The goal is the strain along [110] under uniaxial stress at which CsCdF3 (cubic perovskite) has a transverse strain of −0.7 %, to within 0.1 %. Each run uses PBEsol in VASP. Calculations can be done for -2, -1, +1 and +2 % and for no other setting.

The first setting tried is +1 %. It yields −0.3 %.

Current value: too high. Because a crystal that is stretched in one direction usually shrinks across it, we move to +2 %. Result: −0.7 %.

Close enough to the target of −0.7 %. The search ends after two runs.